CsGaSeO (Pmm2): lattice parameter b controlled by pressure

To locate the pressure that brings the lattice parameter b of CsGaSeO (Pmm2) to 3.9648 Å (tolerance 0.0100 Å), we carried out a series of PBEsol calculations with VASP. Calculations are available only at the following settings: 0, 1, 2 and 4 GPa.

An initial calculation at 0 GPa yields 4.0388 Å.

It is known that pressure usually shortens the lattice parameters. As the value so far was too high, the search moved to 2 GPa, where the result was 3.9341 Å.

The straight line through the last two points meets the target at roughly 1.4 GPa. We therefore ran 1 GPa, the nearest available setting, and obtained 3.9841 Å.

Neither 1 GPa nor 2 GPa, although adjacent and bracketing the target of 3.9648 Å, yields a result within the tolerance. The closest is obtained with 1 GPa, at 3.9841 Å. A linear estimate between the two results gives about 1.4 GPa for the point at which the target would be met.